At which thickness of a film with (100) faces does the density of states near the Fermi level of YVAl6 (I4mm) reach 0.587 states/eV per atom, within 0.020 states/eV per atom? We answer this with PBEsol calculations in VASP 6.6.1. We can run the calculation at 4, 6, 8 and 10 Å, but not at any other setting.

A first run at 10 Å yields 0.543 states/eV per atom. Run one was made at the edge of the available settings. Its value was too low, which leaves settings on one side only. Setting 8 Å comes next and gives 0.587 states/eV per atom. The result is close enough to 0.587 states/eV per atom, and no further runs are needed.